To find the pressure at which the volume per atom of ZnSe3N (C2/m) comes to 18.21 Å³, give or take 0.08 Å³, I did a series of PBE+D3(BJ) runs in VASP. Runs are possible at 0, 1.5, 3 and 4.5 GPa and at no other settings.

I started at 0 GPa, which gives 19.48 Å³. The result so far is too high. Since pressure lowers the volume per atom, I moved to 1.5 GPa, which gives 18.76 Å³. From a linear estimate over the last two runs, the target should be near 2.6 GPa. The nearest setting I can use is 3 GPa: 18.22 Å³. That is within the tolerance, so the search ends here.

Below is the full list of runs, in the same order as I carried them out.

| pressure (GPa) | volume per atom (Å³) |
|---|---|
| 0 | 19.48 |
| 1.5 | 18.76 |
| 3 | 18.22 |